A target volume per atom of 13.31 Å³, with a tolerance of 0.04 Å³, is set for LaYIn2O6 (P3m1). The required pressure is located by calculations with r2SCAN in VASP. Only the settings 0, 3, 6 and 9 GPa are available for runs.

The initial calculation is performed at 0 GPa and yields 13.59 Å³. Because pressure lowers the volume per atom, and the value so far is too high, the search was moved to 6 GPa. A value of 13.07 Å³ was found. A straight line through the last two runs reaches the target at about 3.2 GPa. The nearest available setting, 3 GPa, gives 13.31 Å³. This lies within the tolerance of the target, and the search is stopped here.